**Finding the strain along [0001] under uniaxial stress that gives Sc2AlGaO6 (P-6m2) the wanted effective hole mass**

Goal: find the strain along [0001] under uniaxial stress that brings the effective hole mass of Sc2AlGaO6 (P-6m2) to 1.150 mₑ, give or take 0.006 mₑ. Method: PBEsol, code: VASP 6.6.1. Only -1.6, -0.8, 0, +0.8 and +1.6 % are available as settings for a run.

A first calculation at -0.8 % yields 1.091 mₑ. Below target. To learn which way the value moves, we run at -1.6 % as well and obtain 1.070 mₑ. Drawing a straight line through the last two points puts the target near +1.45 %. So we go to +1.6 %, which gives 1.196 mₑ. Fitting a straight line to the last two runs gives an estimate of about +0.43 %. We take +0.8 %, as close as we can get, and obtain 1.152 mₑ. This is within the tolerance, and the search is complete after four runs.